Below, the strain along the line at right angles to a shortest lattice vector under uniaxial stress is varied for WMoO6 (single layer) until its minimum direct gap lies within 0.040 eV of 2.168 eV. The calculations were done in GPAW 26.7.0 with PBEsol. All crystal structures were first relaxed with PBE, and the calculations were then done on those structures. Calculations are available only at the following settings: -2, -1, 0, +1 and +2 %.

We start at −2 %, which gives 1.497 eV. The first run was made at an extreme setting, and the result was below the target. Only one side of the range is left to try. With −1 % the value is 1.752 eV. A straight line through the last two runs reaches the target at about +0.6 %. The nearest setting available is +1 %, which gives 2.182 eV. The result lies within the tolerance, and no further runs are needed.